Using r2SCAN in the unnamed plane-wave code, runs at several settings of strain along [0001] under uniaxial stress are made until the density of NaTi2BiO6 (R3) lies within 0.01 g/cm³ of 5.92 g/cm³. At settings other than -0.8, 0, +0.8 and +1.6 %, no runs are possible.

At 0 %, the first run gives 5.99 g/cm³.

Known from physics: stretching a crystal usually lowers its density. With the current value too high, the search moves to +1.6 % and obtains 5.92 g/cm³. This is within the tolerance, so the search ends here.